Finding a crystal with a given elastic constant C33 among crystals of space group R-3m

This example searches among 16 crystals of space group R-3m. The goal is an elastic constant C33 of 52.55 GPa, within 10.00 GPa. Each run calculates one candidate with MACE-MPA-0 in MACE 0.3.16.

We already know the mean nearest-neighbour distance of every candidate from earlier calculations. The values are as follows.

```
candidate  mean nearest-neighbour distance (Å)
LuZrN2                                  2.3177
Hf3V2N5                                 2.1701
Ni3Cu3Sn2                               2.5896
Rh3Pb2Te2                               2.7301
In2Ni3Cu3                               2.5808
Pd2Pt3                                  2.7912
Li7AgO4                                 1.8619
AlInCu2O4                               1.9177
LaTlSe2                                 3.1294
YSc2AlN4                                2.2388
NiCu4                                   2.5346
FeNi2Pt2                                2.5578
Ga2CO                                   2.1572
Al2NiAg                                 2.5645
MnCdTe2                                 2.9410
Nb2V2MoC5                               2.1536
```

To choose, we look at earlier results for crystals of space group R-3m. There, a lower elastic constant C33 mostly goes with a larger mean nearest-neighbour distance.

1. The search begins with YSc2AlN4, which gives 399.98 GPa.
2. This is too high. So we pick a crystal with a larger mean nearest-neighbour distance: LaTlSe2, with 3.1294 Å. It gives 53.31 GPa.

This is the crystal sought. We found it after two runs.